The aim here is to identify, among 14 crystals that contain barium, a crystal whose elastic constant C33 equals 68.1 GPa within 10.0 GPa. Candidates are calculated one after another with SevenNet-0 in SevenNet. The table below lists the formation energy of each candidate, taken from earlier calculations.

| candidate | formation energy (eV/atom) |
|---|---|
| Rb2Ba3Sr3 (R3m) | 0.11 |
| BaReF6 (R-3m) | -2.73 |
| BaSrHfSnO6 (P4/nmm) | -2.82 |
| BaCaRu2O6 (P4/mmm) | -1.72 |
| Ba3Sc2O5F2 (I4/mmm) | -3.38 |
| BaAuSi2Ge (I4mm) | -0.39 |
| Ba2GaAuO4 (P4/mmm) | -1.69 |
| BaTiO2 (R3m) | -2.29 |
| KBaI2Br (P4/mmm) | -1.79 |
| BaNaTa2O6 (P4/mmm) | -2.80 |
| Ba2InAgO4 (P4/mmm) | -1.86 |
| KBa4P3O (I4/mcm) | -1.29 |
| Ba2ScTaO6 (P4/mmm) | -3.18 |
| BaCaF4 (R-3m) | -3.83 |

The choice is guided by a trend in earlier results for crystals that contain barium: those with a higher formation energy mostly show a lower elastic constant C33.

Ba2GaAuO4 is calculated first and gives 107.5 GPa. This result is too high, so a crystal with a higher formation energy is taken next: BaAuSi2Ge, with a formation energy of -0.39 eV/atom. It gives 60.8 GPa. Accordingly, this is the crystal that was looked for, and no further candidates need be examined.